We want to find, among 14 crystals that contain potassium, one with a formation energy of -2.644 eV/atom, give or take 0.090 eV/atom. Candidates are calculated one after another with PBEsol in SIESTA.

From previous calculations, the mean nearest-neighbour distance of each candidate is as follows.

```
candidate  structure  mean nearest-neighbour distance (Å)
KNaTe         P4/nmm                                3.246
KCdSb         P4/nmm                                3.127
CsKICl        P4/mmm                                3.416
KAlF4          I-4m2                                1.878
KS         rock salt                                3.173
CsKS          P4/nmm                                3.209
KLaSn2O6       I-42m                                2.180
K2NbAuO4       P-6m2                                2.121
KAuO2           Cmcm                                2.182
KNaNb2O6        Pmm2                                2.065
K4ZnP2          R-3m                                2.818
KCu3S2          C2/m                                2.418
KZn4As3       P4/mmm                                2.641
RbKNb2O6        I4mm                                2.111
```

Among crystals that contain potassium, a larger mean nearest-neighbour distance has mostly gone with a higher formation energy in earlier results. We use this to choose the next candidate.

A first calculation, for K4ZnP2, yields a formation energy of -0.406 eV/atom. This is above the target, so we move to a crystal with a smaller mean nearest-neighbour distance, namely KAlF4 (1.878 Å), which gives -3.276 eV/atom. The last two results, taken on a straight line, reach the target at a mean nearest-neighbour distance of approximately 2.085 Å. The candidate closest to this value is KNaNb2O6 (2.065 Å), for which the result is -2.675 eV/atom. The result meets the target of -2.644 eV/atom, so this is the crystal we wanted.